One candidate at a time, PW91 calculations in SIESTA are used to find which of 10 crystals of four elements reaches an elastic constant C12 of 77 GPa, to within 3 GPa. The table below lists the formation energy for each candidate, as obtained in earlier calculations.

| candidate | formation energy (eV/atom) |
|---|---|
| AlIn2SbP2 (I-4m2) | −0.263 |
| LuZnAlPd (F-43m) | −0.650 |
| KHfPBr2 (P-6m2) | −1.333 |
| MgCdAsCl (P-6m2) | −0.735 |
| Li2TiWO6 (R3) | −2.564 |
| SrTi2PbO6 (Fm-3m) | −2.967 |
| BaCaTi2O6 (P4mm) | −3.359 |
| ScV2BrN2 (P-6m2) | −1.190 |
| Mg2ZnCdO4 (P4mm) | −1.989 |
| Mg3TeSeS (P3m1) | −1.199 |

Among crystals of four elements, earlier results indicate that a higher formation energy mostly goes with a lower elastic constant C12. The choice of candidates was guided by this. First run, Mg3TeSeS: elastic constant C12 31 GPa. Too low. Next is SrTi2PbO6, whose formation energy is lower (−2.967 eV/atom). Result: 116 GPa. A straight line through the last two results puts the target at a formation energy of about −2.156 eV/atom. Of those left, Mg2ZnCdO4 comes nearest (−1.989 eV/atom) and gives 75 GPa. This crystal is the one sought, and the search ends here.